# CaF2 (fluorite): finding the right strain along [001] under uniaxial stress for a target uniaxial stress

Take CaF2 (fluorite). Which strain along [001] under uniaxial stress gives it a uniaxial stress of −0.733 GPa, to within 0.100 GPa? We'll find out by running PBE in CP2K. We can't pick any setting we like. We can run at -1, -0.5, +0.5 and +1 %, and only there.

We start at +1 %. That gives 1.347 GPa. Our value is too high. Because more stretching needs more tensile stress, the next step is −0.5 %. It gives −0.683 GPa. That is within the tolerance. We stop here.